The question is at which share of La replaced by Sc the volume per atom of LaLuS3 (Pnma) reaches 20.539 Å³, within 0.100 Å³. It is answered by PBEsol calculations in GPAW. Only the settings 0, 25, 50, 75 and 100 % can be used for the runs.

At 0 %, a value of 23.471 Å³ is found in the first run. Too high a value was returned by the first run, made at an extreme setting. This left settings on a single side, of which 50 % was taken next. It gave 22.044 Å³. The search is continued in the same direction, to 100 %. This gives 20.554 Å³. The result lies close enough to the target, and no further runs are needed. In total, three runs were made.